The search looked for an ionisation energy of 5.02 eV, within 0.10 eV, among 14 films that contain tin. Each candidate was calculated in turn in VASP at the r2SCAN level. The following table lists the mean nearest-neighbour distance of every candidate, as obtained in earlier calculations.

\begin{tabular}{lrrr}
\hline
candidate & crystal structure & film & mean nearest-neighbour distance (Å) \\
\hline
Ca2GeSn(010) & Amm2 & 4.6 Å & 2.89 \\
Ge3Sn2C(11-20) & P3m1 & 3.9 Å & 2.23 \\
PtSnSe(001) & P2\_13 & 9.5 Å & 2.50 \\
GeSnSeS(11-20) & R3m & 6.0 Å & 2.45 \\
SnS2(110) & I-42d & 10.1 Å & 2.35 \\
SnPb2Se3(100) & I4/mmm & 8.6 Å & 2.85 \\
GeSn2N4(010) & P2\_1/m & 6.6 Å & 1.88 \\
PbSnS2(010) & Amm2 & 8.1 Å & 2.62 \\
CdSnPbTe3(11-20) & P3m1 & 8.8 Å & 2.92 \\
SnPbTeSe(11-20) & R3m & 8.8 Å & 2.85 \\
Cs2SnI6(111) & Fm-3m & 6.7 Å & 3.13 \\
SnSiO4(100) & Pmn2\_1 & 8.9 Å & 1.80 \\
SnTe(001) & rock salt & 6.3 Å & 2.90 \\
GeSnTeSe(11-20) & R3m & 4.2 Å & 2.68 \\
\hline
\end{tabular}

The search was guided by a trend seen earlier for films that contain tin: where the mean nearest-neighbour distance was larger, the ionisation energy was mostly lower.

The search began with CdSnPbTe3(11-20), which gave 4.85 eV. A candidate with a smaller mean nearest-neighbour distance was needed because the result was too low. SnPb2Se3(100), with 2.85 Å, gave 4.72 eV. The value for SnPb2Se3(100) ran against the rule of thumb. The mean nearest-neighbour distance was therefore not the only factor. Since the value fell short of the target, the next candidate was GeSnTeSe(11-20), with a smaller mean nearest-neighbour distance of 2.68 Å. Its result was 4.94 eV. This crystal matched the target of 5.02 eV, and the search was ended after three runs.